## Finding the strain along [010] under uniaxial stress for a target band gap in BaSrHfSnO6 (Pmmm)

We look for the strain along [010] under uniaxial stress at which BaSrHfSnO6 (Pmmm) has a band gap of 4.337 eV. A deviation of up to 0.010 eV is accepted. The calculations use r2SCAN in VASP 6.6.1. Calculations are available only at -1.6, -0.8, 0, +0.8 and +1.6 %.

The first run is at 0 %. It gives 4.240 eV. The value so far is too low. The direction of change is not yet known. A run at -0.8 % is made to find it. It gives 4.291 eV.

By a linear estimate, the target lies at about -1.52 %. We take the nearest available setting, -1.6 %. The result is 4.336 eV. The result falls inside the tolerance. The search is complete.